The question was which biaxial strain in the (0001) plane brings the mean nearest-neighbour distance of Cd3HgSe2S2 (P3m1) to 2.558 Å, give or take 0.001 Å. I answered it with Stillinger-Weber runs in LAMMPS 22 Jul 2025. We can only run it at -1, 0, +1 and +2 %.

First I tried +2 %. The result was 2.573 Å. The value so far is too high. We know that stretching a crystal usually moves its atoms apart. So I tried +1 % next. It gives 2.566 Å.

Drawing a straight line through the last two points gives about −0.1 %. The closest I could run was 0 %, which gave 2.558 Å. This lies within the tolerance of the target. The search took three runs.